For LiZnN (half-Heusler), I want the pressure that puts the mean nearest-neighbour distance at 2.039 Å, within 0.003 Å. The runs use LDA in SIESTA 5.4.2. Only the settings 0, 5, 10 and 15 GPa can be calculated here.

The first run, at 5 GPa, gives 2.059 Å.
Because pressure usually brings the atoms closer together and the current value is too high, the next setting to try is 10 GPa. It gives 2.040 Å.
That is close enough to the target of 2.039 Å, and the search ends here.